The question is which biaxial strain in the (110) plane brings the band gap of GaAlAs2 (P-4m2) to 1.053 eV, within 0.030 eV. Calculations with G0W0@LDA in ABINIT 10.8.3 answer it. Structure relaxation used a different method: PBE. The set of possible settings is limited to -1.5, 0, +1.5 and +3 %.

Starting at −1.5 % yields 1.355 eV. The first setting lay at the edge of the range. The resulting value was too high. The search could only continue in one direction. It continued with +1.5 %. The value there is 1.055 eV. This is within the tolerance. The search ends.